# Target formation energy in crystals that contain zinc

We look for a formation energy of -1.78 eV/atom, within 0.10 eV/atom, among 16 crystals that contain zinc. Each candidate gets its own PBE calculation in CP2K.

Each candidate's mean atomic mass is already available. The table shows it:

| candidate | structure | mean atomic mass (u) |
|---|---|---|
| Li2ZnAg4Pb | R-3m | 90 |
| Zn2As3I | C2/c | 80 |
| ZnO | rock salt | 41 |
| NaZnSb | P4/nmm | 70 |
| Zn2CdNi | P4/mmm | 75 |
| MgZn3Se4 | I-42m | 67 |
| MgZnSiSnO6 | R3 | 33 |
| ZnAl2O4 | spinel | 26 |
| CsLaZnTe3 | Cmcm | 120 |
| ZnCd4Te3Se2 | Imm2 | 106 |
| Zn2NiHg | P4/mmm | 98 |
| MgZn5P4 | P-42m | 48 |
| ZnCdHgS3 | P3m1 | 79 |
| La2Ti3ZnO10 | I-4m2 | 40 |
| Zn2AlGa2InO8 | Cm | 39 |
| Zn2Cd2HgS5 | R3m | 72 |

The choice is guided by earlier results. For crystals that contain zinc, a higher mean atomic mass mostly means a higher formation energy.

For the first candidate, Zn2Cd2HgS5, the formation energy is -0.61 eV/atom. The result is above the target, so we pick a crystal with a lower mean atomic mass. This is Zn2AlGa2InO8, with 39 u. It yields -1.83 eV/atom. This is within the tolerance. The search is complete.